Among 11 crystals that contain aluminium, one with an effective electron mass of 0.273 mₑ (tolerance 0.010 mₑ) is wanted. Candidates are calculated singly with PBEsol in VASP.

Earlier calculations give the following values of band gap for the candidates.

```
candidate      structure  band gap (eV)
Al6Sb2As3P            Pm          0.635
AlIn2N3             C2/c          0.933
YAl2InN4              Cm          1.466
AlGa7As5P3            Cm          0.909
Sc2AlIn3N6          Pmm2          0.903
AlPO4             P3_121          5.656
LiAl4Ag3O8            C2          1.248
MgAl4SnN6             Cm          2.339
Al3Ga2InAs2P4         Cm          1.200
Ba3Al3SiGe2H3         R3          0.646
KAl2TlF8            Cmmm          4.984
```

Earlier results for crystals that contain aluminium show that those with a larger band gap mostly have a larger effective electron mass. This guides the choice of the next candidate.

For AlGa7As5P3, the first candidate, the calculated effective electron mass is 0.080 mₑ.

Too low. The next candidate, MgAl4SnN6, has a larger band gap of 2.339 eV and gives 0.278 mₑ.

With this result, the sought crystal is found and the search is complete.